Among 15 crystals that contain niobium, the aim is one with a volume per atom of 9.9 Å³, give or take 0.5 Å³. The volume per atom is calculated with rev-vdW-DF2 in CP2K 2026.2 for one candidate after another. Known values of mean atomic mass for all candidates are collected below.

\begin{tabular}{lr}
\hline
candidate & mean atomic mass (u) \\
\hline
NbRuSi (half-Heusler) & 74 \\
NbMoSe3S (P3m1) & 76 \\
Nb6AlAu (Pm-3) & 98 \\
NbSnS4 (C2/m) & 57 \\
Ta3Nb3Br16 (Cm) & 95 \\
NbAlP2Cl2 (P2/m) & 42 \\
Nb2O5 (Cmcm) & 38 \\
Zr2Nb2CN3 (R-3m) & 53 \\
ScNbI2N2 (P-6m2) & 70 \\
NbPdW2Si5 (Cm) & 79 \\
NbMoS4 (Cm) & 53 \\
TiNbN2 (Pmm2) & 42 \\
Ti4NbN5 (R-3m) & 35 \\
LiNbS2 (P6\_3/mmc) & 41 \\
TaNbSe2S2 (Cm) & 83 \\
\hline
\end{tabular}

For crystals that contain niobium, earlier calculations suggest that the volume per atom is mostly larger when the mean atomic mass is higher. The choice of candidates follows that trend. A calculation for ScNbI2N2 opens the search and yields 20.2 Å³. Above the target, then. Next in line is Nb2O5, chosen for its lower mean atomic mass of 38 u, and it gives 14.3 Å³. Since the value is above the target, Ti4NbN5 follows, its mean atomic mass of 35 u being lower. It returns 9.8 Å³. This crystal fits, and the search ends here.